# Minimum direct gap of crystals that contain sulfur: locating a target value

Problem: which of 9 crystals that contain sulfur has a minimum direct gap of 3.02 eV, within 0.07 eV? The minimum direct gap is calculated with WC in GPAW, one candidate at a time. For each candidate, the formation energy is already available from previous calculations:

| candidate | structure | formation energy (eV/atom) |
|---|---|---|
| Be3CdS4 | P3m1 | −0.90 |
| Mg6SeS5 | P3m1 | −1.40 |
| AlAgS2 | I-42d | −0.77 |
| CdHgS2 | P6_3mc | −0.42 |
| KLuS2 | R-3m | −1.90 |
| BeCd2HgS4 | Pmm2 | −0.60 |
| AgGaS2 | P3m1 | −0.42 |
| CaAl2S4 | spinel | −1.32 |
| LiIn2AgS4 | I-4 | −0.69 |

The choice is guided by earlier results for crystals that contain sulfur: in these, a higher formation energy mostly comes with a smaller minimum direct gap.

1. AlAgS2 is calculated first and gives 1.78 eV.
2. Since the value is below the target, we move to a lower formation energy and take Mg6SeS5, whose formation energy is −1.40 eV/atom. The result is 2.63 eV.
3. The value is below the target. The next candidate, KLuS2, has a lower formation energy of −1.90 eV/atom and yields 2.99 eV.

The tolerance is met, and the search ends with this crystal.